# Strain along a shortest lattice vector under uniaxial stress as a control on the band gap of WTe2 (single layer)

We sought the strain along a shortest lattice vector under uniaxial stress at which the band gap of WTe2 (single layer) reached 1.06 eV to within 0.01 eV, using SCAN calculations in GPAW 26.7.0. The search was limited to the settings for which runs were possible, namely -3, -1.5, 0, +1.5 and +3 %.

We started at −1.5 %, which gave 1.28 eV. Too high, with no direction known from one run: the next run was at −3 % and gave 1.31 eV. Since the step had gone in the wrong direction, we tried 0 % on the other side and obtained 1.20 eV. A linear estimate from the last two runs put the target near +3.8 %, so we ran at +3 %, the closest setting available. It gave 1.06 eV. This met the target of 1.06 eV within the tolerance after four runs in total.

All runs are collected in the following table in the order they were carried out.

```json
[
  {"strain (%)": -1.5, "band gap (eV)": 1.28},
  {"strain (%)": -3, "band gap (eV)": 1.31},
  {"strain (%)": 0, "band gap (eV)": 1.20},
  {"strain (%)": 3, "band gap (eV)": 1.06}
]
```